**Search over share of In replaced by Ga for a chosen band gap in In2O3 (R-3c)**

Aim: find the share of In replaced by Ga at which In2O3 (R-3c) has a band gap of 1.11 eV, within 0.08 eV. Calculations with PBEsol in VASP. Available settings for the runs: 0, 25, 50, 75 and 100 %. No other values can be run.

The first calculation, at 50 %, yields 1.67 eV.
Result too high, direction unknown from one point. Run at 0 % gives 1.08 eV.
That meets the target 1.11 eV within tolerance. Search stopped after two runs.
The interpolated setting for exactly 1.11 eV is about 2.5 %.